Out of 12 crystals of four elements, we wanted the one whose longitudinal speed of sound is 4.922 km/s, give or take 0.100 km/s. Each candidate was calculated in turn with PET-OMat-S, using UPET 0.3.1.

Here is the volume per atom of each candidate, taken from earlier calculations:

| candidate | structure | volume per atom (Å³) |
|---|---|---|
| Cd4Te2SeS | C2/m | 25.53 |
| HfWMo2N2 | P4mm | 12.63 |
| ThLa2Cd3Ir3 | Amm2 | 23.24 |
| Ba2WMoO8 | I-4 | 17.56 |
| TiIr2WO8 | Immm | 11.22 |
| Ga2AgAsSe2 | I-4m2 | 25.24 |
| Ag2Bi2SeS3 | R-3m | 23.32 |
| Fe2Ni2Pd5Si | P4/mmm | 13.64 |
| MgZn2SeS2 | I-4m2 | 22.29 |
| ErY3Ni4Sb4 | P-43m | 21.27 |
| ZrHf2MoO8 | Amm2 | 11.04 |
| Ga2AgAsS2 | I-4m2 | 22.84 |

For crystals of four elements, earlier results suggest a trend: the volume per atom and the longitudinal speed of sound tend to move in opposite directions, so those with a larger volume per atom mostly have a lower longitudinal speed of sound. This guides which one to pick. For the first run I took Ba2WMoO8, and the result is 3.973 km/s. Too low, so the next choice is a crystal whose volume per atom is smaller. That is HfWMo2N2, at 12.63 Å³, and it comes out at 5.986 km/s. The last two results, joined by a straight line, reach the target at a volume per atom near 15.24 Å³. Fe2Ni2Pd5Si is the nearest remaining candidate, at 13.64 Å³, and comes out at 4.887 km/s. This crystal is the answer, since its result is within the tolerance of the target.